This search looks for the pressure that brings the lattice parameter b of ZrHfTi2Si8 (Cm) to 7.168 Å. A deviation of up to 0.005 Å is accepted. All runs use PBE in VASP. Only the settings 0, 2, 4, 6 and 8 GPa were available for the runs.

At 0 GPa, the calculation yields 7.242 Å. The result so far is too high. It is known that pressure usually shortens the lattice parameters. The next run therefore uses 4 GPa. It gives 7.190 Å. A linear estimate from the last two points puts the target near 5.7 GPa. We run at 6 GPa, the closest setting available. The result is 7.166 Å. This value meets the target of 7.168 Å within the tolerance. The search is complete.